The goal was to identify which of 10 films with (11-20) faces has an electron affinity of 3.26 eV to within 0.07 eV. For this purpose, the electron affinity was calculated with optB88-vdW in VASP, one candidate after another. Structural relaxation had been carried out separately with PBEsol before the properties were computed. Earlier calculations provide the band gap for each candidate, and these values are collected in the following table.

| candidate | crystal structure | film | band gap (eV) |
|---|---|---|---|
| Al3B5Sb2N10(11-20) | – | 7 Å, Sb at the surface | 2.1 |
| MgPbSeS(11-20) | R3m | 4.0 Å | 2.5 |
| BeSiP2(11-20) | – | 11 Å, P at the surface | 0.3 |
| SrZrBi2(11-20) | R-3m | 4.3 Å | 0.7 |
| In3As2P(11-20) | P3m1 | 8.5 Å | 0.9 |
| AlBN2(11-20) | – | 7 Å, Al at the surface | 2.1 |
| Be3Si3SbP5(11-20) | – | 11 Å, Sb at the surface | 0.3 |
| GaInSbAs(11-20) | P3m1 | 10.7 Å | 0.7 |
| ScInN2(11-20) | P3m1 | 3.5 Å | 1.5 |
| Al3B5As2N10(11-20) | – | 7 Å, As at the surface | 2.2 |

Since earlier results for films with (11-20) faces show that a smaller electron affinity is mostly found where the band gap is larger, the search was directed accordingly.

The search started with MgPbSeS(11-20), whose electron affinity comes out as 3.04 eV. As the value lies below the target, the search continued with Al3B5Sb2N10(11-20), which has a smaller band gap of 2.1 eV and gives 3.04 eV. The value falls short of the target, and we therefore selected ScInN2(11-20), whose band gap of 1.5 eV is smaller. Its calculation gives 3.30 eV. This candidate is accordingly the crystal in question, which brought the search to an end.